This search aims to find the share of B replaced by Zn at which B2Te5 (I4/m) attains a lattice parameter c of 6.2630 Å, to within 0.0200 Å, using PBE calculations in the unnamed plane-wave code. Only the settings 0, 6.25, 12.5 and 25 % were available for the calculations, and any answer must be drawn from them.

Starting at 0 %, the calculation returns 6.1621 Å. With the first run at a limit of the range and its value too low, the search could move in one direction only. It turned next to 12.5 %, and the result was 6.2978 Å. The target lies between the results at 0 % and 12.5 %, so the next run is at 6.25 %, between the two. It gives 6.2222 Å. Neither 6.25 % nor 12.5 % meets the target within the tolerance, even though these neighbouring settings give results on either side of 6.2630 Å. The smaller deviation belongs to 12.5 %, which gives 6.2978 Å, while a straight line between the two results reaches the target near 9.6 %.